This page records a search for the share of In replaced by B that brings the mean nearest-neighbour distance of InP (zinc blende) to 2.5261 Å (tolerance 0.0300 Å), using PBEsol in VASP. I have 0, 25, 50, 75 and 100 % to choose from when setting up runs, and nothing in between.

First run: 25 %, result 2.2292 Å. The result is too low. I made a second run at 75 % to find the direction, and it gives 2.0891 Å.

Moving that way made it worse, so I went to the other side, to 0 %, and got 2.5452 Å. This lies within the tolerance, which ends the search after three runs.